We searched 9 crystals with the half-Heusler structure for a crystal whose mean nearest-neighbour distance equals 2.320 Å to within 0.010 Å, calculating one candidate at a time with WC in Quantum ESPRESSO.

The search was guided by the known mean atomic mass of each candidate, given in the table below.

| candidate | mean atomic mass (u) |
|---|---|
| VCoSi | 45.99 |
| HfCoSi | 88.50 |
| TaFeSb | 119.52 |
| VFeSb | 76.18 |
| ScNiSb | 75.14 |
| ScPtSb | 120.60 |
| MnCuSb | 80.08 |
| MnNiSb | 78.46 |
| ScPdSb | 91.05 |

For crystals with the half-Heusler structure, previous results indicated that a higher mean atomic mass was mostly accompanied by a larger mean nearest-neighbour distance. This trend was used to choose the next candidate.

The initial candidate, TaFeSb, gave a mean nearest-neighbour distance of 2.553 Å. The result was too high, so a crystal with a lower mean atomic mass was chosen next: MnNiSb, with a mean atomic mass of 78.46 u. It gave 2.524 Å. The next candidate, ScNiSb, was chosen for its lower mean atomic mass of 75.14 u, because the previous value was too high. It gave 2.616 Å. For ScNiSb, the value moved away from the target in spite of the rule of thumb. Other factors besides the mean atomic mass evidently played a role, and further candidates were calculated. As the last result was too high, the search moved to a lower mean atomic mass and took VCoSi (45.99 u), giving 2.326 Å. This crystal met the requirement, and the search ended after four runs.